The elastic constant C13 is to be 133.05 GPa, within 5.00 GPa, for one of 10 crystals of space group I-4m2. Candidates are calculated singly with SevenNet-0, using SevenNet. The candidates and their formation energies, as found in earlier calculations, are given in the table.

| candidate | formation energy (eV/atom) |
|---|---|
| Al2CuPSe2 | −0.64 |
| ZrGeO4 | −2.39 |
| LaNbSi2O8 | −2.78 |
| ZrPtRuSi2 | −0.88 |
| YTaSi2O8 | −2.96 |
| HfNiRuSi2 | −0.77 |
| Zn3Te2Se | −0.55 |
| In2CuPSe2 | −0.38 |
| CaMnIrP2 | −0.84 |
| Ga2CuPSe2 | −0.47 |

Earlier results for crystals of space group I-4m2 show that those with a higher formation energy mostly have a lower elastic constant C13. This guides the choice. First, Zn3Te2Se: 39.40 GPa. Below target, so the next candidate has a lower formation energy. This is LaNbSi2O8, at −2.78 eV/atom, giving 122.43 GPa. Too low. We therefore take YTaSi2O8, whose formation energy is lower (−2.96 eV/atom), and obtain 133.53 GPa. This crystal therefore meets the requirement, which ends the search.